Calculations with MS2 in VASP 6.6.1 are made one candidate at a time, to find which of 9 crystals of space group P-4m2 has a mean nearest-neighbour distance of 2.6460 Å, within 0.0200 Å.

The mean atomic mass of every candidate is already known and is listed below.

| candidate | mean atomic mass (u) |
|---|---|
| GaBP2 | 36 |
| GaAlSb2 | 85 |
| Si2GeC | 35 |
| InBP2 | 47 |
| GaAlAs2 | 62 |
| HgCdSe2 | 118 |
| Ga2SbP | 73 |
| CdPbSe2 | 119 |
| GaBAs2 | 58 |

Among crystals of space group P-4m2, a higher mean atomic mass has mostly gone together with a larger mean nearest-neighbour distance in earlier results, and that pattern guides the search. First up is CdPbSe2, with a result of 2.7418 Å. Too high, then. Next is HgCdSe2, whose mean atomic mass of 118 u is lower, and it yields 2.6570 Å. This is the crystal the search was looking for, found after two runs.